The task is to pick, from 15 films with (100) faces, a crystal whose ionisation energy is 7.3 eV, within 0.1 eV. The ionisation energy is computed with PW91 in VASP, one candidate after another. For the structures themselves, a relaxation with PBE was done first, and these calculations start from it.

Earlier calculations give the band gap for every candidate, listed below.

| candidate | crystal structure | film | band gap (eV) |
|---|---|---|---|
| Cs2Se3(100) | Cmc2_1 | 12.2 Å | 0.9 |
| ScSnSe2I(100) | I-4m2 | 9.0 Å | 1.4 |
| In3Cu5O4(100) | P2 | 4.5 Å | 0.5 |
| Pb5Te2Se3(100) | C2/m | 12.9 Å | 0.6 |
| Na3HF2(100) | C2/m | 10.0 Å | 3.5 |
| HfO2(100) | Pca2_1 | 5.3 Å | 4.1 |
| CdSO4(100) | Pmn2_1 | 6.6 Å | 2.9 |
| BiSbSe3(100) | Pnma | 5.8 Å | 0.9 |
| Si3GeC2(100) | C2 | 10.2 Å | 0.2 |
| LaTi2TaO8(100) | I-4m2 | 10.6 Å | 2.7 |
| LaAlO3(100) | I4/mcm | 10.8 Å | 3.8 |
| SiGeO4(100) | Cmmm | 12.3 Å | 2.6 |
| MgSiN2(100) | Pna2_1 | 8.0 Å | 2.1 |
| Sc5AlN6(100) | C2/m | 6.7 Å | 0.5 |
| Ga2O3(100) | C2/m | 6.1 Å | 2.0 |

Among films with (100) faces, the earlier results show a trend: a larger band gap mostly comes with a higher ionisation energy. This tells us where to look.

The first candidate is LaAlO3(100), with an ionisation energy of 6.2 eV.

The value is below the target. A crystal with a larger band gap is needed, so I took HfO2(100) (band gap of 4.1 eV), and it gives 7.3 eV.

With this result the crystal counts as a match for 7.3 eV, and no further candidates need to be checked.